# Target band gap for AlGaF6 (R-3): search over biaxial strain in the (0001) plane

This search targets a band gap of 5.657 eV, within 0.008 eV, for AlGaF6 (R-3), varying the biaxial strain in the (0001) plane. All runs use PBE in VASP. Runs can be performed at 0, +0.75, +1.5 and +2.25 %, and at no other setting.

Starting at 0 %, the calculation returns 5.766 eV. The first run used the extreme setting at one end of the available range, and its value was already too high. Only settings on one side of it could therefore bring the value down, and the next run used +0.75 %, which gave 5.715 eV. Linear estimation from the last two runs places the target near +1.60 %. The closest available setting, +1.5 %, gives 5.661 eV. The run at +1.5 % gives 5.661 eV, which meets the target of 5.657 eV. The search took three runs.